Question: at what pressure does the volume per atom of BaSrPt2O6 (P-6m2) reach 14.39 Å³, within 0.05 Å³? I answered this with r2SCAN calculations in VASP. There are no runs outside 0, 2.5, 5 and 7.5 GPa, so intermediate settings cannot be checked.

Starting at 0 GPa gives 14.78 Å³. The last value is too high, and pressure lowers the volume per atom. The next setting is therefore 5 GPa, with a result of 14.04 Å³. Fitting a line through the last two results puts the target near 2.6 GPa. I ran the nearest setting, 2.5 GPa: 14.38 Å³. That is within the tolerance of the target, so the search stops here after three runs.

All runs described above, in the order they were made:

```json
[
  {"pressure (GPa)": 0, "volume per atom (Å³)": 14.78},
  {"pressure (GPa)": 5, "volume per atom (Å³)": 14.04},
  {"pressure (GPa)": 2.5, "volume per atom (Å³)": 14.38}
]
```